### A search over the strain along [0001] under uniaxial stress for the band gap of B2SbP (R3m)

The aim of this search is to find the strain along [0001] under uniaxial stress at which the band gap of B2SbP (R3m) reaches 0.34 eV, within 0.01 eV. The question is answered with PBEsol calculations in VASP 6.6.1. Only the settings -3, -1.5, 0 and +1.5 % are available for the runs.

At 0 %, the first run gives a value of 0.27 eV. The value lies below the target. Since one run alone does not indicate the direction to take, a second calculation is done at -1.5 %, which gives 0.32 eV. The change was in the right direction, though too small, and the setting is therefore taken further, to -3 %. The result is 0.34 eV. This result lies close enough to the target, so no further runs are needed.